We ask at which biaxial strain in its plane the ionisation energy of MoO3 (single layer) reaches 8.59 eV, within 0.01 eV, and answer this with TPSS calculations in VASP. All calculations start from crystal structures that were first relaxed with PBEsol. No settings other than 0, +0.5, +1 and +2 % were considered in the runs.

At 0 %, the initial run returns 8.53 eV.

A value that is too low at the very end of the range leaves only one direction open. The search accordingly moves to +0.5 %, where the result is 8.56 eV.

Fitting a straight line to the last two results gives an estimate of about +1.00 %. The nearest available choice is +1 %, where the calculation returns 8.59 eV.

With the result now inside the tolerance, the search ends. It required three runs in all.

All runs mentioned in this section appear in the table below, listed chronologically.

```
strain (%)  ionisation energy (eV)
0                             8.53
0.5                           8.56
1                             8.59
```